### Finding a crystal with a wanted band gap among crystals of four elements

The question is which of 11 crystals of four elements has a band gap of 2.63 eV, within 0.10 eV. We calculate the band gap with LDA in GPAW, one candidate at a time. The crystal structures were relaxed beforehand with PBE, a different method from the one used for these values.

The following table lists the mean atomic mass of each candidate, known before the search.

```
candidate	structure	mean atomic mass (u)
Ga3InAsP3	Cm	61.5
HfZn2SnO6	R3	52.4
AlGaIn2Sb4	Pmm2	101.7
GeSnBi2O7	Imma	65.6
ZrHf2TiO8	Amm2	52.0
AlGa5SbAs5	Pm	72.7
ZrHf2TiO8	Pmm2	52.0
TiTa2Nb2C5	Cm	65.6
La2LuAlO6	P4/mmm	57.6
SnGeSiC	P3m1	57.9
SiGeSnO6	P2	35.0
```

We let earlier results guide the search. For crystals of four elements, those with a higher mean atomic mass have mostly shown a smaller band gap.

For the first candidate, AlGa5SbAs5, the result is 0.00 eV. The target lies higher, so we went to a crystal with a lower mean atomic mass: SiGeSnO6, at 35.0 u, which gives 2.60 eV. With this value inside the tolerance, the search is complete and this crystal is the answer.